The goal is a density of 2.81 g/cm³ for Mg2SeS (P3m1), within 0.02 g/cm³. We change the pressure and calculate the density with PBE, using VASP. Only the settings 0, 2, 4 and 6 GPa can be used for the runs.

Run 1 is at 0 GPa. We get 2.66 g/cm³. The current value is too low. Because pressure raises the density, the next setting is 4 GPa. This run gives 2.85 g/cm³.

Between 0 GPa and 4 GPa the target must be crossed. So the next run is at 2 GPa. This gives 2.76 g/cm³. Settings 2 GPa and 4 GPa sit next to each other. The target 2.81 g/cm³ falls between their results. Neither is close enough. The nearer one is 4 GPa, with 2.85 g/cm³. Drawing a line between them, we reach the target at about 3.1 GPa.